We want the pressure that brings the volume per atom of TaV2 (cubic Laves) to 14.273 Å³, allowing 0.020 Å³ either way. Calculations with PBEsol in the unnamed code settle this. Calculations are only available at the following settings: 0, 2, 4 and 6 GPa.

At 2 GPa, the first run gives 14.471 Å³. With the value too high at this point, the physics helps: pressure lowers the volume per atom. Following that, the next setting is 4 GPa, which gave 14.342 Å³.

Drawing a straight line through the last two results puts the target at about 5.1 GPa. We run at 6 GPa, the closest setting available, and get 14.218 Å³. Between 4 GPa and 6 GPa the result crosses the target of 14.273 Å³, but there is no setting between them to try, and neither result is within the tolerance. The best we have is 6 GPa, at 14.218 Å³. A linear estimate puts the crossing near 5.1 GPa.